# Crystals of space group I-4m2 screened for a given density

The aim was to find which of 13 crystals of space group I-4m2 had a density of 2.82 g/cm³, within 0.10 g/cm³. The density was calculated for one candidate at a time with PBE in VASP.

Known values of the mean atomic mass for the candidates were as follows:

| candidate | mean atomic mass (u) |
|---|---|
| Zn2CdSe3 | 80.01 |
| Al3BN2 | 19.96 |
| Cd3Hg2S5 | 89.87 |
| MnS | 43.50 |
| SnBi2O5 | 77.08 |
| Al2GaP3 | 36.10 |
| AlIn2Sb3 | 103.65 |
| Ga5Sb2As3 | 81.69 |
| Cd3Hg2Te5 | 137.64 |
| Ga3Sb2As | 87.94 |
| Mg2ZnS3 | 35.03 |
| Cd3Hg2Se5 | 113.33 |
| KSi3 | 30.84 |

Earlier results for crystals of space group I-4m2 showed that those with a higher mean atomic mass mostly had a higher density. This guided the choice of candidates.

For Cd3Hg2S5, the first candidate, the density came out as 5.64 g/cm³. The result was too high. Next came KSi3, with a lower mean atomic mass of 30.84 u, which gave 2.29 g/cm³. By a straight line through the last two points, the target lay at a mean atomic mass of about 40.18 u. Among the remaining candidates MnS was nearest (43.50 u) and gave 3.51 g/cm³. From the last two results, a linear estimate placed the target near a mean atomic mass of 36.34 u. The candidate closest to this, Al2GaP3 with 36.10 u, gave 2.87 g/cm³. Its result matched 2.82 g/cm³ within the tolerance, which made it the crystal looked for.